**Search over biaxial strain in the (0001) plane for a chosen in-plane stress of Si3SnPbC3 (P3m1)**

At which biaxial strain in the (0001) plane does the in-plane stress of Si3SnPbC3 (P3m1) come to 2.64 GPa, within 0.60 GPa? Calculations with rev-vdW-DF2 in VASP answer this. At present, the runs are limited to -1.6, -0.8, +0.8 and +1.6 %.

First, at +1.6 %: 5.71 GPa. So far the result is too high, and more stretching needs more tensile stress. This points to +0.8 % as the next setting. It gives 2.98 GPa. This is within the tolerance, so the search ends here.